At which biaxial strain in the (001) plane does the in-plane stress of SiGe9 (I-4m2) come to 1.464 GPa, to within 0.300 GPa? We answer this question with PBEsol calculations in VASP 6.6.1. The admissible settings for a run are -2.4, -1.2, +1.2 and +2.4 %. No other values can be treated.

At -2.4 %, the initial run gives -3.452 GPa. Because more stretching needs more tensile stress, a result that is too low tells us on which side of the current setting to look. The next run uses -1.2 % and yields -1.644 GPa.

Drawing a straight line through the two most recent points, we expect the target at roughly +0.9 %. The closest setting we can use is +1.2 %. It gives 1.488 GPa. The result is within the tolerance, so the target of 1.464 GPa is met and no further runs are needed.